Among 8 crystals with the zinc-blende structure, which one comes to a maximum zone-centre phonon frequency without LO shift of 648.1 cm⁻¹, within 10.0 cm⁻¹? To find out, r2SCAN calculations are run in the unnamed code, one crystal at a time.

The table below collects the volume per atom for every candidate, as found in earlier calculations.

| candidate | volume per atom (Å³) |
|---|---|
| BeS | 14.4 |
| CuSe | 20.1 |
| FeN | 9.2 |
| InAs | 28.5 |
| CuTe | 24.9 |
| ZnS | 19.6 |
| CuO | 11.1 |
| CuS | 17.2 |

To choose among the candidates, we use what earlier results show for crystals with the zinc-blende structure: a larger volume per atom mostly comes with a lower maximum zone-centre phonon frequency without LO shift. For CuTe, the first candidate, the result is 185.0 cm⁻¹. That is below the target, so the next candidate has a smaller volume per atom: FeN, at 9.2 Å³. It gives 645.8 cm⁻¹. The result is within the tolerance. This is the crystal we were searching for.